At what biaxial strain in the (11-20) plane does the Young's modulus of BN (wurtzite) reach 899.2 GPa, within 6.0 GPa? We answer this with PBEsol calculations in Quantum ESPRESSO. Keep the available settings in mind. They are -1.6, -0.8, 0, +0.8 and +1.6 %, and nothing in between.

The first try is at 0 %, and it gives 873.1 GPa. That is too low. One run does not tell us which way to go, so we try a second setting, +1.6 %. It gives 816.6 GPa.

A straight line through the last two runs reaches the target at about -0.74 %. The nearest available setting is -0.8 %. It gives 900.3 GPa. This is close enough to the target of 899.2 GPa, and we stop after three runs.